For Cd2TeSe (P-4m2), I searched for the biaxial strain in the (110) plane that brings the mean nearest-neighbour distance to 2.7003 Å ± 0.0009 Å. All runs used r2SCAN in VASP. I can only run calculations at the following settings: -3.6, -2.4, -1.2 and 0 %.

I began with a run at -2.4 %, which gave 2.7061 Å. The value so far is too high. Since stretching a crystal usually moves its atoms apart, I moved to -3.6 %, which gave 2.7001 Å. The result lies within the tolerance of the target, so no further runs are needed.